We have 12 crystals of space group P3m1 and want one whose effective hole mass is 0.804 mₑ, give or take 0.020 mₑ. The effective hole mass is calculated with WC in Quantum ESPRESSO 7.5, one candidate at a time. For the geometry, we relied on structures relaxed earlier with PBEsol.

For each candidate, the minimum direct gap is known from calculations done before. The values are:

```
candidate  minimum direct gap (eV)
Al5GaN6                        3.4
GaIn2P3                        0.5
MgCdTe2                        1.3
MgZn5S6                        2.1
MgZn5Te6                       1.2
GaBN2                          3.3
Ge2PbC3                        0.7
MgCd2Te3                       1.0
YGa4InN6                       0.7
LaScO3                         3.8
ZnCd2SeS2                      0.5
B3P2N                          1.0
```

In earlier results for crystals of space group P3m1, those with a larger minimum direct gap have tended to show a larger effective hole mass, and we use that to choose the next candidate.

The search opens with ZnCd2SeS2. Its effective hole mass is 0.235 mₑ. The value is too low, so we went for MgZn5S6, which has a larger minimum direct gap of 2.1 eV. It gives 0.469 mₑ. The result is below the target, so the next pick has a larger minimum direct gap. That is GaBN2, with 3.3 eV, and it gives 0.706 mₑ. A straight line through the last two results puts the target at a minimum direct gap of about 3.8 eV. Of the candidates left, LaScO3 comes closest, with 3.8 eV, and it gives 1.980 mₑ. Going by a linear estimate from the last two results, the target lies at a minimum direct gap of about 3.3 eV. The best match left is Al5GaN6 at 3.4 eV, giving 0.755 mₑ. We are stopping the search at this point. Based on what we have computed and on the rule we followed, the wanted minimum direct gap lies somewhere between 3.4 eV and 3.8 eV. None of the candidates still untried sits in that interval. For the record, Al5GaN6's value of 0.755 mₑ was the closest we got.